The biaxial strain in the (0001) plane is varied until the mean nearest-neighbour distance of SnSeS (P3m1), calculated with r2SCAN+D3(BJ) in VASP, lies within 0.001 Å of 2.619 Å. Calculations are available only at -0.5, 0, +0.5 and +1 %.

Starting at 0 %, the value is 2.625 Å.

So far the result is too high, and stretching a crystal usually moves its atoms apart. The search therefore continues with -0.5 %, giving 2.619 Å. The search therefore ends, since the result is within the tolerance.